The aim is to find the biaxial strain in the (11-20) plane at which Nb2Co7WMo3 (R3m) attains a mean nearest-neighbour distance of 2.493 Å, to within 0.001 Å. Calculations with MACE-MPA-0 in MACE 0.3.16 provide the answer. Runs are available at -0.75, 0, +0.75 and +1.5 % and at no other settings.

A first run at 0 % returns 2.490 Å. The current result is too low, and stretching a crystal usually moves its atoms apart. The next run therefore uses +1.5 % and yields 2.498 Å.

Drawing a straight line through the two latest results puts the target near +0.56 %. At +0.75 %, the closest setting on offer, the result is 2.494 Å. The value now falls within the tolerance, which ends the search after three runs.